We want the strain along [010] under uniaxial stress at which the volume per atom of Zr3HfSe12 (Cm) reaches 23.86 Å³, within 0.04 Å³, and we find it with HSE06+D3 calculations in VASP 6.6.1. We can only run calculations at -3, -1.5, 0, +1.5 and +3 %, so those are the settings we have to work with.

The first run, at −3 %, gives 23.66 Å³. Right now we are too low. Here the physics helps: stretching a crystal usually gives it more volume. That points us to −1.5 %, which gives 23.89 Å³. This one lands close enough to 23.86 Å³, inside the tolerance, and the search ends.